## Finding the biaxial strain in the (0001) plane that gives TaMo3Se4S4 (P3m1) a chosen density

For TaMo3Se4S4 (P3m1), we look for the biaxial strain in the (0001) plane at which the density comes to 6.54 g/cm³, within 0.02 g/cm³. Each run is a calculation with rev-vdW-DF2 in VASP 6.6.1. Calculations are available only at the following settings: -2, -1, 0, +1 and +2 %.

A first run at 0 % yields 6.48 g/cm³. The value so far is too low. Since stretching a crystal usually lowers its density, the next setting should lie on the side this indicates, so we try -2 %. It gives 6.69 g/cm³.

A straight line through the last two runs reaches the target at about -0.6 %. The nearest available setting is -1 %, which gives 6.58 g/cm³. No available setting meets the target. The neighbouring settings -1 % and 0 % give results on either side of 6.54 g/cm³, yet both fall outside the tolerance. The nearest is -1 %, with 6.58 g/cm³, and linear interpolation between the two places the target at about -0.6 %.